# Tuning the minimum direct gap of Zn2SeS (P-4m2) by biaxial strain in the (001) plane

At which biaxial strain in the (001) plane does the minimum direct gap of Zn2SeS (P-4m2) come to 1.51 eV? The tolerance is 0.01 eV. Runs are done with revPBE in GPAW 26.7.0. Relaxation of the structures preceded these runs and used PBE. The available settings are 0, +1, +2 and +3 %. No others can be run.

First setting +1 %. The value comes out as 1.58 eV.
Above target. With one point the trend is unknown, so 0 % is tried next. Result: 1.60 eV.
The last step went the wrong way. The next run is at +2 %, on the other side. It gives 1.50 eV.
This is close enough. The search is complete after three runs.
An interpolated estimate for exactly 1.51 eV: about +1.88 %.